We have been working through 13 crystals that contain lithium to find one with a density of 3.8 g/cm³, within 0.2 g/cm³, by calculating the density of each candidate in turn with PBEsol in VASP 6.6.1.

We started from the known mean atomic mass of all candidates, given in the table below.

```
candidate     structure  mean atomic mass (u)
LiNbO3              R-3                  29.6
LiCl        zinc blende                  21.2
Li2ZnSiSe4          I-4                  52.9
NaLi2       cubic Laves                  12.3
LiH3O2             Imm2                   7.0
LiW           CsCl type                  95.4
LiH              P2_1/m                   4.0
LiV           CsCl type                  28.9
Li3TaO4          I4/mmm                  33.2
Li2AuI3           P-3m1                  98.6
LiHF2            P4/mmm                  11.5
LiF                Immm                  13.0
KBaLiZnF6         F-43m                  36.3
```

For crystals that contain lithium, previous results indicate that the density tends to be higher where the mean atomic mass is higher, and the choice of the next candidate followed this trend.

1. We began with LiHF2 and obtained a density of 2.9 g/cm³.
2. That was lower than wanted, so the search continued with LiCl, which has a higher mean atomic mass at 21.2 u. Its result was 1.8 g/cm³.
3. With LiCl, the result moved away from the target instead of toward it, a reminder that the mean atomic mass does not decide everything. The search continued. As that fell short of the target, KBaLiZnF6 followed, a crystal with a higher mean atomic mass (36.3 u), and it gave 4.6 g/cm³.
4. The last two results, joined by a straight line, suggest a mean atomic mass of about 32.0 u. The nearest remaining candidate is Li3TaO4 (33.2 u), for which we found 6.2 g/cm³.
5. The calculation for Li3TaO4 did not follow the rule of thumb and led away from the target, so the mean atomic mass cannot be the whole story. We pressed on with the remaining candidates. Since the value lay above the target, the next candidate was LiV, which has a lower mean atomic mass of 28.9 u, and its calculation returned 3.8 g/cm³.

That matches the target of 3.8 g/cm³, and the search was complete.